## Finding the biaxial strain in the (110) plane that gives HgTe (zinc blende) the wanted volume per atom

Goal: find the biaxial strain in the (110) plane at which HgTe (zinc blende) has a volume per atom of 35.28 Å³, give or take 0.06 Å³. Method: PET-MAD-S 1.6 in UPET. For this check, the available settings are -3, -2, -1 and 0 %, so the answer has to come from one of those.

First run at 0 %: 35.58 Å³.

The value so far is too high. Since stretching a crystal usually gives it more volume, the next run goes to -1 %, which gives 35.26 Å³. That is within the tolerance, so the search stops here.